Search over biaxial strain in its plane for a target ionisation energy of Bi2Sb2Te3Se3 (single layer)

The aim was to find the biaxial strain in its plane at which the ionisation energy of Bi2Sb2Te3Se3 (single layer) reached 5.17 eV, within 0.01 eV. This was determined by calculations with PBE in GPAW. Only the settings -1.6, -0.8, 0, +0.8 and +1.6 % were accessible to the calculations.

Starting at 0 %, the calculation gave a value of 5.32 eV. The value was above the target. To establish the direction of change, a second run was made at +1.6 %, and it gave 5.41 eV. Reversing the direction, the next run was made at -0.8 %, where the value was 5.25 eV. A straight line through the last two results reached the target at about -2.00 %. The nearest available setting was -1.6 %, which gave 5.17 eV. The value was within the tolerance, so the search concluded after four runs.